My aim was to find the biaxial strain in the (110) plane for which the in-plane stress of TaW3 (Pm-3n) comes to 7.351 GPa with an accuracy of 0.800 GPa. I did this with PET-OMAD-S in UPET 0.3.1. I could only run the calculations at -2, -1, +1 and +2 %.

My first run, at -1 %, gave -4.279 GPa.

Because more stretching needs more tensile stress, and my value was too low, I tried +2 % next and obtained 7.774 GPa.

Since this lies within the tolerance, I took it as the final result and stopped.

From an interpolation between the runs, 7.351 GPa itself would be reached at about +1.89 %.